We ask at which share of Si replaced by Pb the lattice parameter c of SiGeSn2 (P-4m2) reaches 6.6438 Å, within 0.0200 Å, and answer this with calculations using PBE in the unnamed plane-wave code. Runs are available at 0, 33.3, 66.7 and 100 % and at no other settings.

The search starts at 66.7 %, where the result is 6.4139 Å. This is too low, and a single run does not show which way to go, so a second run follows at 100 %. It gives 6.6339 Å. The value now falls within the tolerance, which ends the search after two runs.